We search 12 films that contain germanium for a work function of 4.455 eV, within 0.030 eV, and calculate the work function for one candidate at a time with PBEsol in GPAW. Earlier calculations give the mean nearest-neighbour distance of each candidate, as listed below.

```
candidate         crystal structure                     film  mean nearest-neighbour distance (Å)
YAuGe(11-20)                 P6_3mc                    6.6 Å                               2.7527
FeGe(10-10)                  P6/mmm                   14.1 Å                               2.4196
Si2GeC(11-20)                   R3m                    8.4 Å                               2.0179
NiRuSiGe(001)                  P2_1                    9.4 Å                               2.3546
Fe5Ge3Sn2(10-10)                  –   7 Å, Sn at the surface                               2.4332
NbGe2(0001)                  P6_222                    9.0 Å                               2.6263
Ti2SiGe(11-20)                P-6m2                    5.2 Å                               2.5122
TaW2Si4Ge2(010)                  Cm                    9.2 Å                               2.5720
LaRhGe3(100)                   I4mm                    6.6 Å                               2.5679
ScAgGe(10-10)                 P-62m                    7.9 Å                               2.6574
Hf2W5Si5Ge3(001)                  –  12 Å, Hf at the surface                               2.5745
Mn2SiGe(100)                   P2_1                    9.1 Å                               2.3534
```

Earlier results for films that contain germanium show that those with a larger mean nearest-neighbour distance mostly have a smaller work function. I use this to guide the choice.

Our first calculation treats TaW2Si4Ge2(010) and gives a work function of 4.374 eV. To raise the result, we look for a crystal with a smaller mean nearest-neighbour distance. Ti2SiGe(11-20), at 2.5122 Å, gives 3.875 eV. For Ti2SiGe(11-20), the result departs from the target, which the rule of thumb does not predict. Other factors besides the mean nearest-neighbour distance play a role, so we continue. Since the last value is too low, the next candidate is Si2GeC(11-20), with a smaller mean nearest-neighbour distance of 2.0179 Å. We obtain 4.435 eV. The result falls within the tolerance, so this is the crystal the search is after.